The task is to find the shear strain between [100] and [010] at which HfTiO4 (Pmmm) has an effective hole mass of 2.264 mₑ, within 0.009 mₑ. The calculations use PBE in CP2K. Results can be obtained at 0, +2.25, +4.5 and +6.75 % only.

The first run, at +2.25 %, gives 2.212 mₑ. The value is too low. A single run gives no direction, so the next try is at +6.75 %. The result is 2.376 mₑ.

The linear estimate from the last two runs is about +3.7 %. The next run uses the nearest available setting, +4.5 %, and gives 2.270 mₑ. This meets the target of 2.264 mₑ. The search took three runs.